Search among crystals that contain gallium for a target volume per atom

The question was which of 14 crystals that contain gallium had a volume per atom of 19.984 Å³, within 0.800 Å³. It was answered by rev-vdW-DF2 calculations in VASP, one candidate after another. The following table lists the mean atomic mass of each candidate, which was known before any calculation.

| candidate | structure | mean atomic mass (u) |
|---|---|---|
| ZnGa2S4 | R-3m | 47.58 |
| GaInTe2 | P-6m2 | 109.94 |
| ScGaGe2S5 | P3m1 | 46.69 |
| Sc2GaCu | P4/mmm | 55.80 |
| GaIn3As2P2 | P-4m2 | 78.25 |
| LiGaI4 | P-4m2 | 97.38 |
| GaInPI | P4mm | 85.60 |
| GaInAsCl | P3m1 | 73.73 |
| GaGeSbS4 | R3m | 56.05 |
| ScGa2B3As6 | P3m1 | 55.53 |
| GaBBiAs | R3m | 91.11 |
| GaB3P2N2 | P-6m2 | 24.01 |
| Ga3AsSeS2 | Cm | 61.03 |
| GaIn2N3 | Cmcm | 56.90 |

Candidates were chosen using a trend seen in earlier results for crystals that contain gallium, where a higher mean atomic mass mostly came with a larger volume per atom.

The first candidate was GaIn3As2P2, with a volume per atom of 26.122 Å³.

Since the value was too high, GaGeSbS4 was calculated next, as its mean atomic mass of 56.05 u was lower. The result was 21.421 Å³.

A straight line through the last two results put the target at a mean atomic mass of about 49.26 u. Of the crystals left, ZnGa2S4 came nearest (47.58 u), and it gave 20.438 Å³.

The value was within the tolerance, so this crystal was taken as the result of the search.